The density of Pt3Ir5WMo7 (Pm) and the strain along [001] under uniaxial stress needed to reach a given value

Using MACE-MPA-0 in MACE, we search for the strain along [001] under uniaxial stress at which the density of Pt3Ir5WMo7 (Pm) equals 16.460 g/cm³ to within 0.010 g/cm³. We should keep in mind that runs are possible only at -1, 0, +1 and +2 %.

The first run, at 0 %, gives 16.603 g/cm³. We know that stretching a crystal usually lowers its density. With the current value too high, this points us toward +2 %, and the run there gives 16.465 g/cm³. The result therefore lies close enough to the target of 16.460 g/cm³, and we stop after two runs.